**Estimated Vickers hardness among crystals that contain silicon**

Which of 13 crystals that contain silicon has an estimated Vickers hardness of 5.4 GPa, within 0.1 GPa? The estimated Vickers hardness is calculated with GFN1-xTB in tblite 0.8.0, one candidate at a time.

The table lists the volume per atom of each candidate from earlier calculations.

```
candidate,volume per atom (Å³)
Si5Ge8Sn3 (Cm),24.667
Si5GeSn2 (Amm2),24.502
Si7GeSnC7 (P3m1),12.607
Si5GeSn2 (Cm),24.300
Si5Ge6Sn (P3m1),23.850
SiGe (P-6m2),23.181
Si7Sn3 (R3m),24.968
Si5Sn3 (C2/c),25.533
Si2Ge2Sn (R3m),24.672
SiGe3Sn2 (Cmc2_1),26.140
Si2Ge3Sn (Cm),24.479
Si4GeSn (C222),23.767
Si5Sn (Cmc2_1),24.840
```

The choice is guided by earlier results. For crystals that contain silicon, a larger volume per atom mostly means a lower estimated Vickers hardness.

1. We start with SiGe, which gives 5.6 GPa.
2. The result is above the target, so we pick a crystal with a larger volume per atom. This is Si4GeSn, with 23.767 Å³. It yields 5.4 GPa.

Its result meets the target of 5.4 GPa. This crystal is the answer.